Calculations with HSE06 in VASP 6.6.1 are used to find the share of In replaced by Al at which InAgSe2 (I-42d) has a mean nearest-neighbour distance of 2.4929 Å. A deviation of up to 0.0070 Å is accepted. A run can be set up at 0, 25, 50, 75 and 100 %, but not at any other setting.

Starting at 25 %, the calculation gives 2.5531 Å. That is too high. One run does not show which way to go, so a second run is made at 75 %. It gives 2.4752 Å. Between 25 % and 75 % the value passes the target. A run at 50 % in that range gives 2.4937 Å. That lies within the tolerance around the target of 2.4929 Å. The search stops here. An interpolation between the runs puts exactly 2.4929 Å at about 51.1 %.

The runs above are gathered in one table, in the order of calculation.

```json
[
  {"share replaced (%)": 25, "mean nearest-neighbour distance (Å)": 2.5531},
  {"share replaced (%)": 75, "mean nearest-neighbour distance (Å)": 2.4752},
  {"share replaced (%)": 50, "mean nearest-neighbour distance (Å)": 2.4937}
]
```